Goal: a formation energy of −1.6985 eV/atom, within 0.0700 eV/atom, among 9 crystals of space group R3m that contain fluorine. Candidates are calculated singly with PBE in GPAW.

Previous calculations supply the volume per atom for all candidates. They are collected in the following table.

```
candidate     volume per atom (Å³)
Cs2GaTlI3F3                  36.43
Sr2ClF3                      20.72
Cs2Tl2Cl3F3                  29.05
Cs2Ga2Cl3F3                  25.03
BaZrO2F2                     14.98
BaSnO2F2                     15.18
Cs2GaTlCl3F3                 26.54
BaCeO2F2                     16.80
Cs2GaTlBr3F3                 29.27
```

Among crystals of space group R3m that contain fluorine, a larger volume per atom mostly goes with a higher formation energy, as earlier results show. The search uses this to pick candidates.

For the first candidate, Cs2GaTlI3F3, the result is −1.4979 eV/atom.

Above the target: the next choice is Cs2GaTlBr3F3, with a smaller volume per atom of 29.27 Å³, giving −1.6546 eV/atom.

That meets the tolerance. The search ends here after two runs.